This search looks for the pressure that gives Sr3Hf2SnO9 (P4/mmm) a minimum direct gap of 4.45 eV, within 0.02 eV. All runs use r2SCAN in VASP 6.6.1. The available settings are 0, 2.5, 5 and 7.5 GPa. No others can be run.

The first run is at 0 GPa. It gives 4.15 eV.

Run one was at an extreme setting. The value was below the target. Only one direction is left to search. 5 GPa was tried next. Result: 4.46 eV. This is within the tolerance. The search ends here.